The aim is to find, among 13 crystals of two elements, one with a density of 2.9 g/cm³, within 0.2 g/cm³. We calculate the density for one candidate at a time with revPBE+D3(BJ) in GPAW.

The candidates and their known values of mean atomic mass are listed below.

| candidate | mean atomic mass (u) |
|---|---|
| ZnS (zinc blende) | 48.7 |
| LaHg (CsCl type) | 169.8 |
| GeO2 (fluorite) | 34.9 |
| GaBi (zinc blende) | 139.4 |
| MgS (rock salt) | 28.2 |
| SnSe2 (CdI2 type) | 92.2 |
| CdTe (NiAs type) | 120.0 |
| AlH3 (Fd-3m) | 7.5 |
| ZnO (zinc blende) | 40.7 |
| ZnSe (zinc blende) | 72.2 |
| AlH3 (R-3c) | 7.5 |
| MgO (rock salt) | 20.2 |
| AlP (wurtzite) | 29.0 |

Among crystals of two elements, a higher mean atomic mass has mostly gone with a higher density in earlier results, and the search uses that as a guide.

Starting with GaBi, we get 7.3 g/cm³. Too high. We move to a lower mean atomic mass and try ZnS (48.7 u), which gives 4.2 g/cm³. That is too high, so next comes a crystal with a lower mean atomic mass: MgS, at 28.2 u. It gives 2.8 g/cm³. So this is the crystal we were looking for.